**Finding the pressure that gives VMo4Si10 (I4/mmm) a chosen volume per atom**

The target is a volume per atom of 12.98 Å³ for VMo4Si10 (I4/mmm), within 0.02 Å³. The setting to vary is the pressure. Each run uses PBEsol in VASP 6.6.1. The search is limited to the settings 0, 2.5, 5 and 7.5 GPa.

The first run is at 0 GPa. It gives 13.14 Å³. The value so far is too high. We know that pressure lowers the volume per atom. The next setting is therefore 5 GPa. It gives 12.85 Å³. From the last two runs, a straight line gives about 2.8 GPa. We take 2.5 GPa, the nearest setting. It returns 12.99 Å³. This matches the target of 12.98 Å³ within the tolerance. The search ends after three runs.